Using the unnamed code with PBEsol, I determine at which pressure the volume per atom of Ni3Pd (Fm-3m) is 11.497 Å³, to within 0.020 Å³. The protocol allows runs at 0, 2.5, 5 and 7.5 GPa and at no other settings.

My first calculation is at 5 GPa, with a result of 11.372 Å³. The result so far is too low. Since pressure lowers the volume per atom, I move to 0 GPa, which gives 11.636 Å³. I estimate the target at about 2.6 GPa with a straight line through the previous two runs. Running at 2.5 GPa, the nearest setting, I obtain 11.501 Å³. This is within the tolerance, so I stop here.